The task is to find, among 10 crystals of three elements, a crystal with a minimum direct gap of 1.059 eV, within 0.200 eV. Candidates are calculated one at a time with GLLB-SC in GPAW. The geometries used here had been relaxed with HSE06.

The candidates and their known mean atomic mass are as follows.

| candidate | mean atomic mass (u) |
|---|---|
| GaBN2 (P3m1) | 27.1 |
| ScCuSe2 (R-3m) | 66.6 |
| SrSnO3 (Imma) | 50.9 |
| B2SbAs (Cm) | 54.6 |
| BaTiO3 (Amm2) | 46.6 |
| Bi2SeO2 (I4/mmm) | 105.8 |
| ScCuS2 (R-3m) | 43.2 |
| KNbO3 (P4mm) | 36.0 |
| Ge2Bi2Se5 (Cm) | 106.5 |
| SrHfO3 (I4/mcm) | 62.8 |

Among crystals of three elements, those with a higher mean atomic mass have mostly had a smaller minimum direct gap in earlier results, and the search uses this as a guide.

The first candidate is GaBN2, with a calculated minimum direct gap of 5.114 eV. The result is too high. The next candidate, ScCuSe2, has a higher mean atomic mass (66.6 u) and gives 2.779 eV. Too high. Moving to a higher mean atomic mass, the next candidate is Bi2SeO2 (105.8 u), with a result of 2.495 eV. This is above the target, so the next candidate has a higher mean atomic mass: Ge2Bi2Se5, with a mean atomic mass of 106.5 u. It gives 0.986 eV. This matches the target within the tolerance, so this crystal is the one sought.